The target is a band gap of 1.46 eV for Ga3InN4 (P3m1), with a tolerance of 0.01 eV. The setting varied is the strain along [0001] under uniaxial stress. Each run uses HSE06@PBE in GPAW. The crystal structures had been relaxed with PBE before these calculations. Calculations are available only at -2.4, -1.6, -0.8 and 0 %.

Run 1 is at 0 % and gives 1.44 eV.

The first run used an extreme setting. Its value was too low. Only settings on one side remain. The next run uses -1.6 %. It gives 1.56 eV.

The target lies between the results at -1.6 % and 0 %. The next run is at -0.8 %, between the two. It gives 1.50 eV.

No setting meets the tolerance. The target of 1.46 eV falls between the results for -0.8 % and 0 %. These two settings are neighbours. 0 % comes closest, at 1.44 eV. Linear interpolation puts the target at about -0.27 %.